Identification of a crystal with a target elastic constant C13 among crystals that contain aluminium

A crystal with an elastic constant C13 of 60.5 GPa, within 3.0 GPa, was searched for among 9 crystals that contain aluminium. To this end, the elastic constant C13 was computed with ABINIT 10.8.3, using PBE, for one candidate at a time.

Below, the mean nearest-neighbour distance known from earlier calculations is tabulated for each of the candidates.

\begin{tabular}{lr}
\hline
candidate & mean nearest-neighbour distance (Å) \\
\hline
Al4AsP3 (P-4m2) & 2.40 \\
Al3P2N (P3m1) & 2.14 \\
AlGaSbAs (P3m1) & 2.55 \\
AlGaSbP (P3m1) & 2.47 \\
Al5GaN6 (P31m) & 1.91 \\
AlGaInP3 (P3m1) & 2.41 \\
AlN (wurtzite) & 1.90 \\
ScAl2InN4 (P3m1) & 1.96 \\
Al2PN (P3m1) & 2.04 \\
\hline
\end{tabular}

Candidates were selected with the help of earlier results for crystals that contain aluminium, which show that a larger mean nearest-neighbour distance mostly coincides with a lower elastic constant C13.

Initially, AlGaInP3 was calculated, and its elastic constant C13 was found to be 36.4 GPa.

The result lay below the target. Accordingly, a candidate with a smaller mean nearest-neighbour distance was selected, namely Al3P2N (2.14 Å), which gave 53.1 GPa.

A straight line through the last two results put the target at a mean nearest-neighbour distance of about 2.02 Å. Of the candidates left, Al2PN came nearest, at 2.04 Å, and gave 62.5 GPa.

Since this result lies within the tolerance, the search was concluded with this crystal.